Determination of the biaxial strain in the (0001) plane that yields a prescribed density in Ru4SiGe3 (R3)

The aim is a density of 9.948 g/cm³ for Ru4SiGe3 (R3), with a tolerance of 0.010 g/cm³. The required biaxial strain in the (0001) plane is located by a series of PET-MAD-S 1.6+D3(BJ) calculations in UPET. The settings considered here are restricted to -1.5, -1, -0.5 and 0 %.

Starting at 0 %, the calculation gives 9.748 g/cm³. It is known that stretching a crystal usually lowers its density. With the current value too low, the calculation was therefore repeated at −1 %, which yielded 9.886 g/cm³. From a straight line through the two most recent results, the target is expected at about −1.45 %. The run is made at −1.5 %, the nearest available setting, and gives 9.952 g/cm³. This lies within the tolerance, and the search was concluded after three runs.